Question for this entry: which of the 12 films with (001) faces reaches an ionisation energy of 4.44 eV (within 0.10 eV)? Each candidate gets its own PBE calculation in SIESTA. The crystal structures had been relaxed with PBEsol before these calculations.

I collected the band gap of the candidates from earlier calculations:

```
candidate,crystal structure,film,band gap (eV)
AlHO2(001),Pa-3,9.5 Å,4.3
ZrS2(001),P2_1/c,15.6 Å,0.9
KNa2SbS4(001),I-42m,11.7 Å,2.2
Na4SnS4(001),P-42_1c,6.9 Å,2.2
Al2Ga2GeO8(001),C2/m,7.6 Å,1.3
NaVO3(001),C2/c,8.3 Å,2.8
AlGaO3(001),C2/m,16.7 Å,1.9
NaSi2(001),P4_132,6.4 Å,0.2
CaMoO4(001),I4_1/a,8.5 Å,3.3
ZrHfO4(001),P2_1,15.6 Å,3.3
MgGeO3(001),C2/c,7.6 Å,1.9
BaZrS3(001),Pnma,3.5 Å,0.6
```

Earlier results for films with (001) faces show that those with a larger band gap mostly have a higher ionisation energy. I use this to choose the next candidate. For NaVO3(001), the first candidate, the result is 6.73 eV. Too high. I moved to NaSi2(001), whose band gap is smaller (0.2 eV), and got 3.91 eV. Linear estimate: band gap about 0.7 eV. Nearest remaining: BaZrS3(001), 0.6 eV. Result: 4.46 eV. Good enough: this crystal meets the target, and it took three runs.